## A screen of crystals of space group Fmmm for a chosen formation energy

We search 8 crystals of space group Fmmm for one with a formation energy of -0.5714 eV/atom to within 0.0300 eV/atom, running PBEsol calculations in VASP 6.6.1 one candidate at a time.

Below, each candidate is listed with its mean atomic mass, which we already know.

| candidate | mean atomic mass (u) |
|---|---|
| Al2Co3Ag3 | 69.3 |
| Mn2Fe3Pd7 | 85.2 |
| Al2Co3Au3 | 102.7 |
| CuGe2 | 69.6 |
| AgW6 | 173.0 |
| WMo4 | 113.5 |
| Al2Co3Cu3 | 52.7 |
| SnSiO4 | 35.1 |

We let earlier results for crystals of space group Fmmm guide the choice. In those, the ones with a higher mean atomic mass mostly have a higher formation energy. Our first calculation is for CuGe2, and it gives a formation energy of 0.1045 eV/atom. With the result above the target, the next choice is SnSiO4, which has a lower mean atomic mass of 35.1 u. Its result is -2.0210 eV/atom. The last two results, joined by a straight line, call for a mean atomic mass of about 58.6 u. We take Al2Co3Cu3, the nearest remaining match at 52.7 u, and get -0.1787 eV/atom. After three runs, the search ends without a match. Judging by the results so far and the rule that guided the search, the crystal we want should have a mean atomic mass between 35.1 u and 52.7 u, but none of the untried candidates falls in that range. The closest result came from Al2Co3Cu3, at -0.1787 eV/atom.